### Search among films with (010) faces that contain tellurium for a target work function

Among 11 films with (010) faces that contain tellurium, one with a work function of 4.48 eV (tolerance 0.02 eV) is sought. Candidates are calculated one by one using PBE in GPAW. The mean nearest-neighbour distance of each candidate is known from earlier calculations and is listed below.

```
candidate,crystal structure,film,mean nearest-neighbour distance (Å)
NiPdTe4(010),C2/m,8.0 Å,2.5640
InCuTe2(010),C2/m,6.2 Å,2.7343
Te(010),Pm-3m,6.8 Å,3.0749
CrFeTe2(010),Imm2,11.4 Å,2.6123
Pt2TeSe2S(010),Cm,7.6 Å,2.4528
Ge2BiSbTe5(010),Cm,9.2 Å,2.8189
Ti2SiTe6(010),C2/m,5.4 Å,2.6455
NbTe2(010),C2/m,3.6 Å,2.6903
ZrTe(010),Pnma,7.6 Å,2.8199
PdTeSe(010),P2_1/c,9.6 Å,2.5972
Ta2NbTe6(010),Cm,3.6 Å,2.6855
```

Guiding rule, from earlier results for films with (010) faces that contain tellurium: the mean nearest-neighbour distance and the work function mostly move in opposite directions, so a larger mean nearest-neighbour distance points to a smaller work function.

Starting with ZrTe(010), the calculated work function is 3.80 eV.

Below target. The next candidate, Pt2TeSe2S(010), has a smaller mean nearest-neighbour distance of 2.4528 Å and returns 5.00 eV.

Fitting a straight line to the last two results gives a mean nearest-neighbour distance near 2.6119 Å. CrFeTe2(010), with 2.6123 Å, is closest among those left and returns 4.53 eV.

By a linear estimate the target corresponds to a mean nearest-neighbour distance of about 2.6293 Å. The nearest remaining candidate, Ti2SiTe6(010) (2.6455 Å), gives 4.83 eV.

The value for Ti2SiTe6(010) went the wrong way, which shows that mean nearest-neighbour distance is not all that counts. The search proceeds. Since the result is above target, InCuTe2(010) is chosen for its larger mean nearest-neighbour distance of 2.7343 Å. It gives 4.49 eV.

This is the crystal that was looked for, and the search ends.